The target is a volume per atom of 14.927 Å³ for Al5CoCu3 (P2/m), with a tolerance of 0.040 Å³. The setting varied is the pressure. Each run uses SevenNet-0 in SevenNet. Runs were possible only at the settings 0, 2, 4 and 6 GPa.

We begin at 0 GPa. The result is 15.463 Å³. The value obtained so far is too high. Since pressure lowers the volume per atom, the search moves to 4 GPa. This run gives 14.943 Å³. The result is within the tolerance. No further runs are needed.